Worked example: tuning the lattice parameter b of AlWMo (Imm2) through the pressure

Problem: at which pressure does the lattice parameter b of AlWMo (Imm2) reach 4.210 Å, within 0.006 Å? We answer this with PET-OMat-S calculations in UPET. Calculations are available only at the following settings: 0, 4, 8 and 16 GPa.

Starting at 0 GPa, the calculation yields 4.275 Å. So far the result is too high. We know that pressure usually shortens the lattice parameters. Following that, the next run uses 4 GPa and yields 4.242 Å.

Drawing a straight line through the last two points gives an estimate of about 7.9 GPa. We run the nearest setting, 8 GPa, and get 4.212 Å. Here the result meets the target within the tolerance, and the search is complete after three runs.